Among 15 crystals that contain cadmium, which one comes to a minimum direct gap of 2.288 eV, within 0.100 eV? To find out, WC calculations are run in FLEUR, one crystal at a time. The crystal structures were relaxed beforehand with PBEsol, a different method from the one used for these values.

The mean atomic mass of each candidate is already known and is listed below.

```
candidate,mean atomic mass (u)
ZnCdSeS (R3m),72.2
BeCdSeS (R3m),58.1
Mg3CdF8 (Cmmm),28.1
MgCd2SeS2 (P3m1),65.4
Cd2TeSe (P-4m2),107.8
Cd3Br2Cl2F2 (Fmmm),67.3
CdS (zinc blende),72.2
ZnCd2Te2Se (I-4m2),104.1
CdHgS2 (P-4m2),94.3
Cd6TeSe3S2 (P31m),91.9
RbCdBr3 (cubic perovskite),87.5
ZnCdTeSe (Pmm2),96.1
MgSc4CdO8 (F-43m),31.8
CdSnO3 (R32),55.8
Nb2Cd2O7 (Fd-3m),47.5
```

The choice is guided by a trend seen earlier for crystals that contain cadmium. Those with a higher mean atomic mass mostly show a smaller minimum direct gap.

We start with Mg3CdF8. Its minimum direct gap comes out as 5.292 eV. Above the target. Next is RbCdBr3, with a mean atomic mass of 87.5 u, which is higher. The calculation gives 1.232 eV. Below the target. Next is Cd3Br2Cl2F2, with a mean atomic mass of 67.3 u, which is lower. The calculation gives 2.132 eV. From the last two results, a straight line meets the target at a mean atomic mass of roughly 63.8 u. Among those left, MgCd2SeS2 is nearest with 65.4 u, and its result is 0.990 eV. For MgCd2SeS2 the value went the wrong way. This shows that mean atomic mass is only a rough guide, and the search continues. Since the value lies below the target, we take Nb2Cd2O7, whose mean atomic mass is lower at 47.5 u. Its result is 2.337 eV. So this crystal meets the target 2.288 eV, and no further candidates need to be checked.